Which of 14 films with (11-20) faces has an ionisation energy of 4.086 eV, within 0.100 eV? This is found by calculations with HSE06 in VASP 6.6.1, one candidate at a time. Before these calculations, the structures had been relaxed with PBE.

Earlier calculations give the following values of band gap for the candidates.

```
candidate        crystal structure                     film  band gap (eV)
Cs2O(11-20)                   R-3m                   10.7 Å            1.4
YAl3N4(11-20)                 P3m1                    4.9 Å            2.6
NaBiS2(11-20)                 R-3m                    8.1 Å            2.6
LuF3(11-20)                  P-3m1                    3.9 Å            9.6
CaMg2Bi2(11-20)                  –  10 Å, Bi at the surface            1.1
SnPbSeS(11-20)                 R3m                    6.4 Å            0.8
GaInAsP(11-20)                 R3m                    4.1 Å            2.5
AlIn2P3(11-20)                P3m1                    6.2 Å            1.4
AlGaSbP(11-20)                P3m1                    4.1 Å            2.3
Rb2PdC2(11-20)               P-3m1                   10.9 Å            1.7
In2SbAs(11-20)                 R3m                    6.8 Å            0.9
Sb2As3(11-20)                    –  10 Å, Sb at the surface            0.2
AlGaSbAs(11-20)                R3m                    8.5 Å            1.5
Pb2TeSe(11-20)                R-3m                    9.0 Å            1.6
```

It has been found for films with (11-20) faces that, where the band gap is larger, the ionisation energy is mostly higher as well. This guides the search.

The first candidate is AlIn2P3(11-20). Its ionisation energy comes out as 5.856 eV. The value is too high. The next candidate, Sb2As3(11-20), has a smaller band gap (0.2 eV). For it, 4.123 eV is obtained. This is the crystal that was looked for, and the search ends.